This section identifies which of 11 crystals that contain vanadium has a density of states near the Fermi level of 0.52 states/eV per atom, within 0.02 states/eV per atom. The density of states near the Fermi level is calculated for one candidate at a time with HSE06 in VASP. All structures had been relaxed with r2SCAN prior to the calculations reported here. The table below lists the candidates together with their known mean atomic mass.

```
candidate   structure  mean atomic mass (u)
VSe           WC type                    65
VRu3       Cu3Au type                    89
TiVB2            Amm2                    30
VGaS2            R-3m                    46
Zr2V2C3N         R-3m                    42
VGa            P4/mmm                    60
VWB2             Amm2                    64
VAl              Cmmm                    39
VCr         CsCl type                    51
Ti2VSiC4         P3m1                    28
HfV2SiC4         P3m1                    45
```

Earlier calculations on crystals that contain vanadium indicate that mean atomic mass and density of states near the Fermi level mostly rise together: a higher mean atomic mass usually accompanies a higher density of states near the Fermi level. The candidates are chosen accordingly.

The initial calculation, for VRu3, yields 0.79 states/eV per atom. This is too high, so a crystal with a lower mean atomic mass is taken next: VWB2, whose mean atomic mass is 64 u. It gives 0.32 states/eV per atom. A result below the target calls for a crystal with a higher mean atomic mass. The next candidate, VSe (65 u), gives 0.53 states/eV per atom. The result matches the target of 0.52 states/eV per atom within the tolerance, so this is the crystal that was looked for.